Search for a target band gap among crystals that contain oxygen

Among 9 crystals that contain oxygen, a crystal with a band gap within 0.1 eV of 0.5 eV is sought. Each candidate is calculated in turn with HSEsol, using the unnamed plane-wave code. Structural relaxation was done separately, with r2SCAN+rVV10, before these calculations.

The mean atomic mass of each candidate is already known and is listed below.

```
candidate          mean atomic mass (u)
CrH2O2 (Cmc2_1)                      17
CrClO (Pmmn)                         34
MgGeSn4O6 (Pmm2)                     56
MoO3 (P2_1/m)                        36
MgSn5O6 (Pmm2)                       59
MgGe4SnO6 (Pmm2)                     44
MgGe3Sn2O6 (Pmm2)                    48
MgGe5O6 (Pmm2)                       40
HfTi2GeO8 (Pmm2)                     40
```

Among crystals that contain oxygen, a higher mean atomic mass has mostly gone with a smaller band gap in earlier results, and the search uses this as a guide.

1. We start with CrH2O2, which gives 2.4 eV.
2. Above the target, the search moves to a higher mean atomic mass and takes MoO3 (36 u). This gives 3.2 eV.
3. MoO3 does not follow the expected trend: its result moved away from the target. Other factors besides the mean atomic mass matter, and further candidates are calculated. Being above the target, this calls for a higher mean atomic mass. MgGeSn4O6, at 56 u, gives 0.6 eV.

The crystal matches the target value 0.5 eV within the tolerance, which ends the search.